# Share of Ag replaced by Cu and the Debye temperature of Ag (fcc): locating a target value

Find the share of Ag replaced by Cu for which the Debye temperature of Ag (fcc) equals 308.11 K, within 3.00 K. The calculations use PET-MAD-S 1.6 and run in UPET 0.3.1. Only the following settings can be computed: 0, 25, 62.5, 75 and 100 %.

The first setting is 62.5 %. The value there is 302.54 K.
Too low. With one point we cannot tell which way to move. So we try 75 %. The result is 308.92 K.
This value is close enough to the target of 308.11 K. The search stops here.
If we interpolate between the runs, the value 308.11 K lies at about 73.4 %.